There are 10 crystals that contain lead to choose from, and the aim is a mean nearest-neighbour distance of 2.964 Å, within 0.030 Å. Each candidate's mean nearest-neighbour distance is computed separately at the r2SCAN level in VASP. The table below gives the mean atomic mass of each candidate, which is known in advance.

\begin{tabular}{lrr}
\hline
candidate & structure & mean atomic mass (u) \\
\hline
Mg4PbSe2S3 & I4mm & 56 \\
HgPb2Te3 & Immm & 166 \\
GePbSe2 & P4/mmm & 109 \\
CdPb3Se4 & C2/m & 131 \\
Mg2CdPb & F-43m & 92 \\
Ba3Pb2O7 & I4/mmm & 78 \\
KScPb2S6 & Amm2 & 69 \\
LiPb & Amm2 & 107 \\
Cs4Sn3PbBr12 & Im-3m & 103 \\
Ag2SnPbS4 & C2/m & 84 \\
\hline
\end{tabular}

In earlier results for crystals that contain lead, the mean atomic masses and mean nearest-neighbour distances have mostly risen together, a higher mean atomic mass usually meaning a larger mean nearest-neighbour distance. The selection follows this pattern.

1. The first candidate is Ag2SnPbS4, whose mean nearest-neighbour distance comes out at 2.701 Å.
2. The value lies below the target, and GePbSe2, whose mean atomic mass of 109 u is higher, is tried next. The result is 2.959 Å.

This is the crystal that was looked for, and no further candidates need be examined.